# The mean nearest-neighbour distance of AlFeP2S6 (single layer) as a function of strain along a shortest lattice vector under uniaxial stress

For AlFeP2S6 (single layer), which strain along a shortest lattice vector under uniaxial stress brings the mean nearest-neighbour distance to 2.1430 Å, give or take 0.0003 Å? We find out by running PBEsol in GPAW. Keep in mind that the runs are limited to -2.4, -1.2, 0, +1.2 and +2.4 %.

Starting at 0 %, we obtain 2.1421 Å. We are too low at the moment. Recall that stretching a crystal usually moves its atoms apart. Following that, we try +2.4 % next, which gives 2.1459 Å. The target now lies between the results at 0 % and +2.4 %, so we try +1.2 %, which lies in between. It gives 2.1437 Å. No setting works here. The settings 0 % and +1.2 % are neighbours, and the target 2.1430 Å falls between their results without either being close enough. The best we can do is +1.2 %, at 2.1437 Å. Interpolating linearly, the target would be hit at about +0.7 %.

The table below lists all the runs described above, in the order they were made.

```
strain (%)  mean nearest-neighbour distance (Å)
0                                        2.1421
2.4                                      2.1459
1.2                                      2.1437
```